We seek the biaxial strain in the (0001) plane at which MoS2 (R3m) has a band gap of 0.99 eV, within 0.01 eV. The answer comes from HSE06@PBE calculations in GPAW. These calculations start from structures relaxed beforehand with PBE+D3(BJ). We can compute results at 0, +0.75, +1.5 and +2.25 %, and at no other setting.

First, a run at 0 %. It gives 1.23 eV.

The search started from an extreme setting. That run gave a value that was too high. All remaining settings therefore lie on one side. The next choice was +0.75 %, which gave 1.21 eV.

The last step went the right way but not far enough. So the next run is at +2.25 %, further on. It gives 0.99 eV.

This matches the target within the tolerance, so the search ends after three runs.